The thickness of a film with (001) faces that brings TiSi (Pnma) to a chosen density of states near the Fermi level

At what thickness of a film with (001) faces does the density of states near the Fermi level of TiSi (Pnma) reach 1.02 states/eV per atom, within 0.02 states/eV per atom? Calculations with LDA in GPAW answer the question. The calculations could be run only at 4.9, 7.4, 9.9 and 12.3 Å.

At 9.9 Å, the first calculation yields 0.82 states/eV per atom. That is too low. A single run does not show which way to go, so a second run follows at 7.4 Å. It gives 1.02 states/eV per atom. That is within the tolerance, so the search ends here.